**Pressure as a means of adjusting the band gap of AlGa2P3 (I-4m2)**

The aim was to find the pressure that brings the band gap of AlGa2P3 (I-4m2) to 1.655 eV, within 0.009 eV. The calculations used PBE in CP2K. The calculations are limited to 0, 2, 4 and 8 GPa.

The initial run at 2 GPa resulted in 1.705 eV. The value was too high, but one run cannot show the direction. We therefore ran a second calculation at 0 GPa and obtained 1.750 eV. From the last two runs, a linear estimate puts the target at about 4.2 GPa. The run at the nearest setting, 4 GPa, yielded 1.656 eV. This lies within the tolerance of the target value. No further runs are needed.